This search looks for a crystal with a maximum zone-centre phonon frequency without LO shift of 287.1 cm⁻¹, within 30.0 cm⁻¹, among 10 crystals of three elements. Each candidate is calculated separately with PBEsol as implemented in VASP 6.6.1. Earlier calculations give the following values of mean nearest-neighbour distance for the candidates.

| candidate | structure | mean nearest-neighbour distance (Å) |
|---|---|---|
| ZrHf3O8 | P-42m | 2.0567 |
| Na3BrCl2 | P-3m1 | 2.8368 |
| Ag4Cl3F | P4/mmm | 2.4916 |
| Li2MgIn | Heusler | 2.8700 |
| CuGeP2 | I-42d | 2.2603 |
| PdPtTe4 | P2_1/c | 2.7054 |
| Cs3TaO8 | I-42m | 1.9020 |
| YSc2N3 | I4/mmm | 2.2146 |
| HfWO5 | I4mm | 1.8674 |
| Mg2SbCl | R3m | 2.6304 |

Within crystals of three elements, earlier results associate a larger mean nearest-neighbour distance mostly with a lower maximum zone-centre phonon frequency without LO shift, which guides the choice.

The first candidate is CuGeP2, with a calculated maximum zone-centre phonon frequency without LO shift of 356.9 cm⁻¹. As the result lies above the target, Ag4Cl3F is chosen next for its larger mean nearest-neighbour distance of 2.4916 Å. It yields 275.5 cm⁻¹. The value is within the tolerance of the target, so this is the crystal that was looked for, and two runs were needed.